Which of 10 crystals that contain tungsten has a maximum zone-centre phonon frequency without LO shift of 406 cm⁻¹, within 2 cm⁻¹? The maximum zone-centre phonon frequency without LO shift is calculated with PBE+D3(BJ) in VASP, one candidate at a time. Values of volume per atom for the candidates, taken from earlier calculations:

```
candidate  structure  volume per atom (Å³)
WMo3S8         P-6m2                17.299
ZrWS4          P-6m2                19.337
TaWSe2S2       P-6m2                19.274
W2TeS3        Pmn2_1                19.174
WSeS             R3m                18.507
Au2WS4         P-42m                24.011
WMoS4          P-3m1                17.339
W2Mo2SeS7         Pm                17.609
TaWSe3S         P3m1                19.941
W2TeS3        Pmc2_1                19.245
```

The choice is guided by earlier results for crystals that contain tungsten: where the volume per atom is larger, the maximum zone-centre phonon frequency without LO shift is mostly lower.

TaWSe3S comes first and gives 398 cm⁻¹.

Too low. Next is ZrWS4, whose volume per atom is smaller at 19.337 Å³, giving 407 cm⁻¹.

The result is within the tolerance, and this crystal is the one sought.